Among 15 crystals of space group F-43m, we look for one with a volume per atom of 15.7 Å³ within 0.6 Å³. PBE calculations in VASP handle one candidate after the other.

Below, we list the mean atomic mass that is already known for each candidate.

| candidate | mean atomic mass (u) |
|---|---|
| Zr2Si | 70.18 |
| ZrWSe3 | 102.40 |
| BC5 | 11.81 |
| RuB4As | 36.54 |
| AlBiO4 | 49.99 |
| ScSiS4 | 33.55 |
| Mo3Si | 78.98 |
| SnC4 | 33.35 |
| Al4RuGe | 46.94 |
| SnH2 | 40.24 |
| Si4Cl | 29.56 |
| MnSi4C | 29.88 |
| Y2C5 | 33.98 |
| HfAu4Sb | 181.36 |
| HoAuCl4 | 83.95 |

This trend holds for crystals of space group F-43m in earlier results: as the mean atomic mass gets higher, the volume per atom mostly gets larger. It guides which candidate comes next. First, we calculate SnC4 and obtain 11.7 Å³. Since the value is too low, we move to a higher mean atomic mass and calculate Zr2Si (70.18 u), which yields 23.1 Å³. A linear estimate through the last two results gives a mean atomic mass of about 46.27 u for the target. Al4RuGe, at 46.94 u, comes closest among those left and yields 16.0 Å³. This is the crystal the search looks for, so the search stops.